# Tuning the mean nearest-neighbour distance of AlBiO3 (R3c) through the strain along [0001] under uniaxial stress

For AlBiO3 (R3c), we search for the strain along [0001] under uniaxial stress that gives a mean nearest-neighbour distance of 1.9703 Å, within 0.0005 Å, using PBEsol as implemented in GPAW 26.7.0. We compute this quantity only at -2.4, -1.2, 0, +1.2 and +2.4 %.

The first run, at 0 %, gives 1.9744 Å. This is too high, and a single run does not show which way to go, so we add a second run at -2.4 %, which gives 1.9803 Å. The straight line through the two most recent points crosses the target at roughly +1.7 %. Running at +1.2 %, as close as the settings allow, gives 1.9717 Å. Moving further, to +2.4 %, gives 1.9703 Å, as the previous step went the right way but stopped short of the target. With 1.9703 Å at +2.4 %, the result matches the target of 1.9703 Å, and the search takes four runs.